Biaxial strain in the (001) plane as a means to set the Drude plasma energy of TaC (rock salt)

At which biaxial strain in the (001) plane does the Drude plasma energy of TaC (rock salt) come to 8.283 eV, within 0.010 eV? This is answered with r2SCAN in the unnamed code. Runs are available only at -0.8, 0, +0.8 and +1.6 %.

The first run, at −0.8 %, gives 8.532 eV.
Too high a result at the end of the range leaves only one direction open. The first run gave such a result. The next run therefore uses +0.8 %. It yields 8.362 eV.
A straight line through the last two points crosses the target at about +1.54 %. The run at +1.6 %, the nearest setting, gives 8.288 eV.
That is within the tolerance, so no further run is needed.